Among 12 crystals of space group P3m1 that contain oxygen, we looked for one with a lattice parameter a of 3.157 Å, within 0.020 Å. The lattice parameter a was calculated with rev-vdW-DF2 in Quantum ESPRESSO, candidate by candidate.

The mean atomic mass was already known for every candidate. It is listed below.

| candidate | mean atomic mass (u) |
|---|---|
| CuGe2SnO5 | 45.28 |
| MgGe2SnO5 | 40.92 |
| ZrPbCO | 81.61 |
| PtSO | 81.05 |
| SnSO | 55.59 |
| PtSeO | 96.68 |
| SnPbCO | 88.48 |
| PtTeO | 112.89 |
| TiSO | 31.98 |
| IrTeO | 111.94 |
| GePbCO | 76.96 |
| ZrCuGe2O5 | 42.22 |

Earlier results for crystals of space group P3m1 that contain oxygen showed a pattern. Those with a higher mean atomic mass mostly had a larger lattice parameter a. This guided the choice.

A first calculation on SnPbCO gave a lattice parameter a of 3.665 Å. That was too high. So a crystal with a lower mean atomic mass came next: TiSO, with 31.98 u. It gave 3.169 Å. This crystal met the target of 3.157 Å. The search ended.